This search covers 9 films with (11-20) faces. The goal is an ionisation energy of 5.9 eV, within 0.1 eV. Candidates are calculated one at a time with PBEsol in VASP.

For each candidate, the mean nearest-neighbour distance is already known from previous calculations. The table collects them.

| candidate | crystal structure | film | mean nearest-neighbour distance (Å) |
|---|---|---|---|
| KIO3(11-20) | R3m | 9.2 Å | 2.0240 |
| ZnCdO2(11-20) | R3m | 5.0 Å | 1.9467 |
| MgZn2S3(11-20) | R3m | 5.8 Å | 2.2880 |
| Pb5TeSe4(11-20) | R-3m | 4.4 Å | 2.8379 |
| MgZn2SeS2(11-20) | P3m1 | 5.9 Å | 2.3129 |
| AlGa3InP5(11-20) | R3m | 5.9 Å | 2.3561 |
| Ga2In2SbAs3(11-20) | R3m | 10.6 Å | 2.5324 |
| Zn2PI(11-20) | R3m | 6.0 Å | 2.3496 |
| TiSi3C4(11-20) | P3m1 | 7.8 Å | 1.8522 |

Among films with (11-20) faces, a larger mean nearest-neighbour distance mostly goes with a lower ionisation energy. This is known from earlier results. It guides the choice of candidates.

1. The first candidate is Zn2PI(11-20). Its ionisation energy comes out as 5.6 eV.
2. The last result is too low. We therefore try MgZn2SeS2(11-20), whose mean nearest-neighbour distance of 2.3129 Å is smaller. This gives 5.9 eV.

The result is close enough to the target. This crystal is the answer.